At which biaxial strain in the (111) plane does the volume per atom of SrSnO3 (cubic perovskite) reach 13.90 Å³, within 0.04 Å³? This is determined here through HSE06 calculations in VASP. The admissible settings are limited to -1.5, 0, +1.5 and +3 %.

The search begins at 0 %, which gives 13.38 Å³. At this stage the result is too low. It is known that stretching a crystal usually gives it more volume. The search therefore moves to +3 %, where the value is 13.92 Å³. With this result inside the tolerance, the search stops. By interpolation, a value of precisely 13.90 Å³ corresponds to roughly +2.89 %.